The biaxial strain in the (110) plane at which the maximum atomic spin moment of MnZn (CsCl type) reaches 2.91 μB within 0.01 μB is sought. It is determined by WC calculations with SIESTA. Results can be obtained at -1, 0, +1 and +2 % and at no intermediate or additional settings.

At 0 %, a value of 2.88 μB is obtained.

Too low. A second run at -1 % is needed to establish the direction and gives 2.85 μB.

A straight line through the last two runs reaches the target at about +1.0 %. The nearest available setting is +1 %, which gives 2.91 μB.

The target of 2.91 μB is thus met within the tolerance, and the search is concluded after three runs.